We want the thickness of a film with (100) faces at which the mean nearest-neighbour distance of WSiGe (I4mm) reaches 2.574 Å, within 0.002 Å, and we find it with r2SCAN calculations in the unnamed plane-wave code. Here the calculations cover 4.9, 6.5, 8.1 and 9.8 Å and no other settings.

The first run, at 9.8 Å, gives 2.591 Å. Starting at an end of the range, we get a value that is too high. That leaves one direction to search in. 6.5 Å comes next and gives 2.575 Å. That falls inside the tolerance around the target, and we are done after two runs.